**Adjusting biaxial strain in the (001) plane to reach a chosen density in NbAl3 (I4/mmm)**

The question addressed is which biaxial strain in the (001) plane gives NbAl3 (I4/mmm) a density of 4.61 g/cm³ to within 0.01 g/cm³. The answer comes from a series of MACE-MPA-0 calculations in MACE. The available settings are 0, +0.75, +1.5 and +2.25 %, and runs at any other setting are not possible.

Starting at 0 %, the workflow obtains 4.66 g/cm³. The value obtained so far is too high. Because stretching a crystal usually lowers its density, the search moves to +1.5 %, which gives 4.56 g/cm³. Drawing a straight line through the two most recent results puts the target near +0.75 %, so the next run uses the closest available setting, +0.75 %, and obtains 4.61 g/cm³. This meets the target within the allowed tolerance, and the search ends with three runs in total.